**Screening sodium-doped crystals that contain oxygen for a target change in volume per atom**

Goal: find which of 11 sodium-doped crystals that contain oxygen has a change in volume per atom of 1.50 %, within 0.10 %. We calculate the change in volume per atom one candidate at a time with r2SCAN in the unnamed plane-wave code. The distances to the site's neighbours of the candidates come from earlier calculations and are listed below.

| candidate | crystal structure | defect | mean distance to neighbours (Å) |
|---|---|---|---|
| BiFeO3 | R3c | Na-doped, cell of 40 atoms | 2.2310 |
| Sr6TaO8 | Fm-3m | Na-doped, cell of 30 atoms | 2.6040 |
| SrSiO3 | cubic perovskite | Na-doped, cell of 40 atoms | 2.5708 |
| KPd2O3 | R-3m | Na-doped, cell of 48 atoms | 2.6347 |
| Sr3V2O8 | R-3m | Na-doped, cell of 26 atoms | 2.7319 |
| Ta2O5 | C2/c | Na-doped, cell of 28 atoms | 2.2471 |
| LiOsO3 | R-3c | Na-doped, cell of 40 atoms | 2.1274 |
| MgAl2O4 | Cmcm | Na-doped, cell of 42 atoms | 2.2318 |
| CaMoO4 | I4_1/a | Na-doped, cell of 48 atoms | 2.5055 |
| KCaCO3F | P-6m2 | Na-doped, cell of 28 atoms | 2.7621 |
| BaTiO3 | R3m | Na-doped, cell of 45 atoms | 2.8387 |

Earlier results for sodium-doped crystals that contain oxygen show that those with a larger distance to the site's neighbours mostly have a smaller change in volume per atom. This guides the choice of candidates.

First candidate: Na-doped SrSiO3. Its change in volume per atom comes out at −1.11 %. The result lies below the target. Next is Na-doped BiFeO3, whose distance to the site's neighbours is smaller (2.2310 Å), and it yields 0.63 %. That is too low, so we move to a crystal with a smaller distance to the site's neighbours: Na-doped LiOsO3, at 2.1274 Å. It gives 1.45 %. This crystal is the one the search looks for, so it stops here.